# Finding the strain along [1-100] under uniaxial stress that gives Cs4TaBiF12 (P-3m1) the mean nearest-neighbour distance I want

The aim is to locate the strain along [1-100] under uniaxial stress for which the mean nearest-neighbour distance of Cs4TaBiF12 (P-3m1) comes to 2.296 Å within 0.001 Å, using SevenNet-0+D3(BJ) in SevenNet 0.13.0. Keep in mind that the available settings are limited to -3, -2, -1 and 0 %.

The search begins at -2 %, which gives 2.290 Å.

Because stretching a crystal usually moves its atoms apart, a result that is too low points toward 0 %. Running that setting gives 2.296 Å. That meets the target within the tolerance, so we can stop here.